Which of 13 crystals of space group Pmc2_1 has a minimum direct gap of 0.840 eV, within 0.200 eV? The minimum direct gap is calculated for one candidate at a time with PBE in GPAW 26.7.0.

The following table gives the mean atomic mass of every candidate, which is known in advance.

<table>
<tr><th>candidate</th><th>mean atomic mass (u)</th></tr>
<tr><td>PbSnS2</td><td>97.51</td></tr>
<tr><td>LiHO</td><td>7.98</td></tr>
<tr><td>CdZnS2</td><td>60.48</td></tr>
<tr><td>Zn2SeS</td><td>60.45</td></tr>
<tr><td>ZnCdSnO4</td><td>51.50</td></tr>
<tr><td>BiSbSe3</td><td>113.53</td></tr>
<tr><td>CaF2</td><td>26.02</td></tr>
<tr><td>Cu2IF</td><td>68.25</td></tr>
<tr><td>HfSiO4</td><td>45.10</td></tr>
<tr><td>ZrTiO4</td><td>33.85</td></tr>
<tr><td>MgZnSi2O6</td><td>24.18</td></tr>
<tr><td>MgZnTe2</td><td>86.22</td></tr>
<tr><td>ZnCdSe2</td><td>83.93</td></tr>
</table>

Previous results for crystals of space group Pmc2_1 point to a common trend, in which candidates with a higher mean atomic mass mostly have a smaller minimum direct gap. This trend is used to pick the next candidate.

Starting with PbSnS2, the calculated minimum direct gap is 1.137 eV.

Because the value is too high, the search turns to BiSbSe3, which has a higher mean atomic mass (113.53 u). The calculation gives 0.788 eV.

With this result inside the tolerance, the crystal is identified, and the workflow stops after two runs.